At which share of Sc replaced by Ti does the lattice parameter a of ScAl3 (Cu3Au type) reach 4.0855 Å, within 0.0020 Å? r2SCAN calculations in the unnamed code answer this. Runs are possible at 0, 6.25, 12.5 and 25 %, and at no other setting.

At 12.5 %, the first calculation yields 4.0687 Å. The value is too low. A single run cannot show the direction, so a second run at 6.25 % follows and gives 4.0779 Å. A straight line through the last two runs reaches the target at about 1.1 %. The nearest available setting, 0 %, gives 4.0863 Å. That is close enough to the target 4.0855 Å, and the search ends. It takes three runs in total.